## Tuning the minimum direct gap of Si7SnC8 (R3m) by biaxial strain in the (0001) plane

The aim was to find the biaxial strain in the (0001) plane at which the minimum direct gap of Si7SnC8 (R3m) came to 2.46 eV, within 0.01 eV. The runs used LDA in CP2K. The structures used here had first been relaxed with r2SCAN. Only a fixed set of settings was available for the simulations: -1, 0, +1 and +2 %.

The search began at +2 %, which gave 2.52 eV. The first run had used the setting at one end of the range, and its value came out too high. That left only settings on one side, so the next run used 0 %, which gave 2.37 eV. A linear estimate from the last two runs put the target near +1.2 %, so the run was made at +1 %, the closest setting available. It gave 2.46 eV. The value was within the tolerance of the target, which ended the search after three runs.